Among 11 crystals that contain aluminium, one with a Debye temperature of 274.19 K, within 10.00 K, was sought by calculating candidates in sequence with SevenNet and SevenNet-0.

For each candidate, the mean nearest-neighbour distance was already available from earlier calculations. These values are as follows.

\begin{tabular}{lr}
\hline
candidate & mean nearest-neighbour distance (Å) \\
\hline
Sc2AlGa3In2O12 (R3) & 1.974 \\
Al2In2BP5 (Cm) & 2.268 \\
Zn2Al3InO8 (Cm) & 1.931 \\
Al10GaInP6N6 (P1) & 2.068 \\
Al2Fe5 (R-3m) & 2.453 \\
Al2WMo5 (P-4m2) & 2.559 \\
Hf5AlSiC3 (R3m) & 2.397 \\
Al2RhIr (P4/mmm) & 2.605 \\
Al3CoNiPt (P4mm) & 2.520 \\
Al4Co2PtRu (Cmmm) & 2.526 \\
TaAlCo2 (P4/mmm) & 2.562 \\
\hline
\end{tabular}

Earlier results for crystals that contain aluminium show that those with a larger mean nearest-neighbour distance mostly have a lower Debye temperature, and I used this to guide the choice.

I began with Sc2AlGa3In2O12, which gave 515.53 K. The value was too high. Al2RhIr has a larger mean nearest-neighbour distance (2.605 Å) and gave 276.60 K. Its value matches the target of 274.19 K within the tolerance, so this is the crystal I was looking for.